The aim is to find the biaxial strain in the (100) plane at which the density of Ge5SnN8 (Pm) reaches 5.245 g/cm³, within 0.006 g/cm³. This is determined by a series of PET-OMat-S calculations in UPET 0.3.1. Within this study, a crystal can be evaluated at -1, -0.5, 0, +0.5 and +1 % only.

The initial setting is +0.5 %. This gives 5.226 g/cm³.
So far the value is too low. It is known that stretching a crystal usually lowers its density. The search therefore moves to -0.5 %, and the result is 5.291 g/cm³.
Drawing a straight line through the two most recent points, one expects the target at roughly +0.21 %. The run at 0 %, the nearest available setting, gives 5.258 g/cm³.
The adjacent settings 0 % and +0.5 % enclose the target of 5.245 g/cm³ between their results, and no further setting lies between them. Neither result is within the tolerance. The closest result is that of 0 %, 5.258 g/cm³, and a straight line between the two reaches the target near +0.20 %.